**Finding the shear strain between [001] and [100] that gives BaSrCa2Sn2 (Pmn2_1) a chosen mean nearest-neighbour distance**

Problem: find the shear strain between [001] and [100] for which the calculated mean nearest-neighbour distance of BaSrCa2Sn2 (Pmn2_1) lies within 0.002 Å of 3.274 Å. Method: PET-OMAD-S, in UPET 0.3.1. Only the following settings are available for runs: 0, +1.8, +3.6 and +5.4 %.

Starting at 0 %, we find 3.294 Å. The result at the extreme setting exceeds the target, which leaves settings on a single side. Of these, +3.6 % is the next to run, and it returns 3.275 Å. We have reached the target of 3.274 Å within the tolerance, which ends the search.